Searching bismuth-doped crystals that contain tin for a target change in volume per atom

Using the unnamed code at the PBE level, I search 11 bismuth-doped crystals that contain tin for a change in volume per atom of 1.22 %, with a tolerance of 0.09 %, calculating one candidate at a time. For each candidate, earlier calculations provide the distance to the site's neighbours, which I list below.

| candidate | crystal structure | defect | mean distance to neighbours (Å) |
|---|---|---|---|
| SnPb4Te2Se3 | Cm | Bi-doped, cell of 30 atoms | 3.2374 |
| Ca2SnO4 | Pbam | Bi-doped, cell of 28 atoms | 2.2721 |
| SnTe | rock salt | Bi-doped, cell of 32 atoms | 3.2216 |
| Si3Sn | C2/m | Bi-doped, cell of 32 atoms | 2.7548 |
| SnPb3TeSe3 | Cm | Bi-doped, cell of 32 atoms | 3.1797 |
| SrSnB2O6 | R-3 | Bi-doped, cell of 40 atoms | 2.2578 |
| Zn3Ag3Sn2 | Pmm2 | Bi-doped, cell of 32 atoms | 3.1938 |
| Cu2HgSnS4 | I-42m | Bi-doped, cell of 32 atoms | 2.6692 |
| CdSnF6 | R-3 | Bi-doped, +3% biaxial strain in the (0001) plane, cell of 32 atoms | 2.1559 |
| TiMn2SnO6 | R3 | Bi-doped, cell of 40 atoms | 2.3394 |
| Li3Ag3Sn2 | Pmm2 | Bi-doped, cell of 32 atoms | 3.0288 |

In earlier results for bismuth-doped crystals that contain tin, candidates with a larger distance to the site's neighbours mostly showed a smaller change in volume per atom. I choose the next candidate accordingly.

A first calculation for Bi-doped CdSnF6 yields 1.56 %. With the result above the target, I move to Bi-doped TiMn2SnO6, whose distance to the site's neighbours of 2.3394 Å is larger. The calculation gives 2.84 %. Bi-doped TiMn2SnO6 does not follow the rule of thumb, indicating that factors other than the distance to the site's neighbours also count. Since the value is too high, the next candidate should have a larger distance to the site's neighbours. I take Bi-doped SnPb3TeSe3 (3.1797 Å), which yields 0.66 %. Following a straight line through the last two results, the target should lie near a distance to the site's neighbours of 2.9638 Å. The closest remaining candidate, Bi-doped Li3Ag3Sn2 at 3.0288 Å, gives 1.23 %. I therefore take this crystal as the one I was looking for, since its result meets the target within the tolerance. In total I made four runs.